This record asks which of 11 crystals that contain zirconium has a mean nearest-neighbour distance of 2.2175 Å, to within 0.0200 Å. The mean nearest-neighbour distance is calculated for one candidate at a time with LDA in SIESTA. For reference, the mean atomic mass of every candidate is given below.

| candidate | structure | mean atomic mass (u) |
|---|---|---|
| ZrTiAg | P4/nmm | 82 |
| ZrB2 | P6/mmm | 38 |
| ZrTaAlC | P-3m1 | 78 |
| ZrSi3Ge2N8 | C2/m | 31 |
| ZrTiC | R3m | 50 |
| Zr2CN | P-6m2 | 52 |
| ZrHfN2 | Pmmn | 74 |
| ZrWO5 | Pm | 51 |
| ZrTiO4 | P2_1/c | 34 |
| Zr2HfTiO8 | Pm | 45 |
| ZrHgSeO2 | P4/mmm | 81 |

Earlier results for crystals that contain zirconium show that those with a higher mean atomic mass mostly have a larger mean nearest-neighbour distance, and this guided the choice of candidates.

Zr2HfTiO8 is calculated first and gives 1.9202 Å. The value is below the target, so ZrHfN2 is chosen for its higher mean atomic mass of 74 u. Its result is 2.2278 Å. Target reached: ZrHfN2 gives 2.2278 Å, after two runs in total.